# Searching crystals of space group P2_1 that contain oxygen for the desired Debye temperature

The aim here is to find which of 10 crystals of space group P2_1 that contain oxygen has a Debye temperature of 559.35 K within 10.00 K, calculating the Debye temperature with MACE-MPA-0 in MACE for one candidate at a time.

Each candidate's mean atomic mass, available before the search, appears in the table below.

```
candidate	mean atomic mass (u)
SiGeN2O	28.9
Zr2TeSO2	62.4
TiNbO4	34.1
Ba2SiGeO6	47.1
TaVO4	49.3
HfSi2GeO8	36.3
HfNbNO3	55.6
YTaO4	55.6
LuTaO4	70.0
YNbO4	41.0
```

Earlier results for crystals of space group P2_1 that contain oxygen show that those with a higher mean atomic mass mostly have a lower Debye temperature, and this guided the choice of candidates.

For Ba2SiGeO6, the first candidate, the calculated Debye temperature is 308.47 K. To raise the value, the search moves to a lower mean atomic mass and takes SiGeN2O (28.9 u), which gives 605.66 K. The two most recent results, joined by a straight line, point to a mean atomic mass near 31.7 u, and TiNbO4, with 34.1 u the closest of those left, gives 542.78 K. Taken together, the results so far and the rule guiding the search place the sought crystal at a mean atomic mass between 28.9 u and 34.1 u. None of the untried candidates falls in that interval, so the search ends here without a match. The nearest result was that of TiNbO4, at 542.78 K.